Finding the isotropic strain that sets the volume per atom of GaSb (zinc blende)

Which isotropic strain brings the volume per atom of GaSb (zinc blende) to 27.95 Å³? We accept results within 0.10 Å³. Each run is done with the unnamed plane-wave code at the r2SCAN level. Only the settings -3, -2.5, -2, -1.5, -1, -0.5 and 0 % are available for runs.

The first run, at 0 %, gives 28.83 Å³.

The last result is too high. The relevant physics is that a stretched lattice has more volume per atom. -0.5 % lies on the side this suggests. Its result is 28.40 Å³.

A straight line through the last two runs reaches the target at about -1.02 %. The nearest available setting is -1 %, which gives 27.97 Å³.

This value is close enough to the target of 27.95 Å³. The search took three runs.